Finding the biaxial strain in the (0001) plane at which Al (hcp) reaches a target density

We want a density of 2.770 g/cm³ for Al (hcp), within 0.004 g/cm³. The setting to change is the biaxial strain in the (0001) plane. All runs are MEAM calculations in LAMMPS. The available settings are -2.4, -1.6, -0.8 and 0 %. Runs at any other setting are not possible.

Our first calculation is at 0 %. It yields 2.690 g/cm³. From physics we know that stretching a crystal usually lowers its density. The current value is too low, so we move to -0.8 %. The result is 2.716 g/cm³. By a straight line through the last two runs, the target lies near -2.46 %. The nearest setting is -2.4 %. It yields 2.770 g/cm³. This meets the target. The search is over after three runs.